Target: formation energy of -0.26 eV/atom ± 0.04 eV/atom among 9 crystals that contain aluminium. Candidates are calculated one by one with PBE+D2 in Quantum ESPRESSO 7.5.

The candidates and their mean nearest-neighbour distances, as found in earlier calculations, are as follows.

```
candidate,structure,mean nearest-neighbour distance (Å)
Al3As2N,P3m1,2.17
ScAl2InN4,I-4m2,2.04
YScAl2N4,Pmmm,2.19
Al2SbAs,R3m,2.50
YSc2AlN4,Pmmm,2.19
Al3SbAs2,P3m1,2.48
YAlN2,P4/mmm,2.29
Al3As2P,P3m1,2.40
YAl3N4,Pmmm,2.08
```

Among crystals that contain aluminium, a larger mean nearest-neighbour distance has mostly gone with a higher formation energy in earlier results. The search uses this to pick candidates.

The first candidate is Al3SbAs2. Its formation energy comes out as -0.31 eV/atom. Below target. Next is Al2SbAs, with a larger mean nearest-neighbour distance of 2.50 Å: -0.25 eV/atom. This crystal meets the target within the tolerance. The search stops here.